## Finding the biaxial strain in the (001) plane that gives Ta (bcc) its desired c-axis Drude plasma energy

At which biaxial strain in the (001) plane does the c-axis Drude plasma energy of Ta (bcc) reach 8.764 eV, within 0.009 eV? Calculations with PBE in VASP 6.6.1 are used to answer this question. Within this study, a crystal can be computed at -1, -0.5, +0.5 and +1 % only.

At +1 %, the starting point, the calculation returns 8.816 eV. Since the first run already used an extreme setting and its result came out too high, there was no choice about the direction of the next step. That step was +0.5 %, with a result of 8.763 eV. That is close enough to the target of 8.764 eV, so the search stops after two runs.